Finding the biaxial strain in the (110) plane that gives SnO2 (rutile) the wanted in-plane stress

Let's find which biaxial strain in the (110) plane brings the in-plane stress of SnO2 (rutile) to 8.99 GPa, within 1.00 GPa. The calculations use AM05 in VASP. We can only run the calculation at a fixed set of settings, namely -2, -1, +1 and +2 %.

So first we try -1 %. That gives -5.47 GPa. The value so far is too low. We know that more stretching needs more tensile stress, so the next setting should lie on the side that corrects this. That points to +1 %, which gives 4.94 GPa.

A linear estimate from the last two points puts the target near +1.8 %. So we go to +2 %, the closest available setting, and get 9.36 GPa. That is within the tolerance, so the search ends here, after three runs.